### Finding the pressure that gives AlN (wurtzite) a target volume per atom

Here we search for the pressure that brings the volume per atom of AlN (wurtzite) to 10.48 Å³ within 0.01 Å³, using PBE in Quantum ESPRESSO 7.5. Our choice is restricted to 0, 1.5, 3, 4.5 and 6 GPa, because these are the only settings at which a run can be done.

We begin with 0 GPa, which gives 10.67 Å³. The value so far is too high. Since pressure lowers the volume per atom, the next run uses 1.5 GPa, which gives 10.59 Å³. Fitting a straight line through the last two results gives about 3.6 GPa. The next run is at 3 GPa, as close as we can get, and it gives 10.51 Å³.

The direction was right, the step too short. At 6 GPa, further on, the result is 10.36 Å³. We now know the target falls between the results at 3 GPa and 6 GPa. At 4.5 GPa, a setting between them, we get 10.44 Å³. No available setting meets the target. The neighbouring settings 3 GPa and 4.5 GPa bracket 10.48 Å³, yet neither result is within the tolerance. We keep 3 GPa as the closest, with 10.51 Å³, and note that a straight line between the two results crosses 10.48 Å³ at about 3.6 GPa.

Here are the runs from this section once more, in the order in which they were done.

```
pressure (GPa)	volume per atom (Å³)
0	10.67
1.5	10.59
3	10.51
6	10.36
4.5	10.44
```